**Finding the pressure that gives Rb2BrF (P4/mbm) a set minimum direct gap**

Find, with LDA+SOC in FLEUR MaX-R8.1, the pressure that gives Rb2BrF (P4/mbm) a minimum direct gap of 3.80 eV within 0.05 eV. Each structure was first relaxed with PBE. The calculations can be run at 0, 2, 4 and 8 GPa and at no other setting.

At 0 GPa: 3.14 eV.
Since the first run, at an end setting, already gave a value that is too low, only one side is left. Next: 2 GPa, giving 3.52 eV.
A linear estimate puts the target at about 3.5 GPa, so 4 GPa is next and gives 3.79 eV.
This matches 3.80 eV within the tolerance. The search ends after three runs.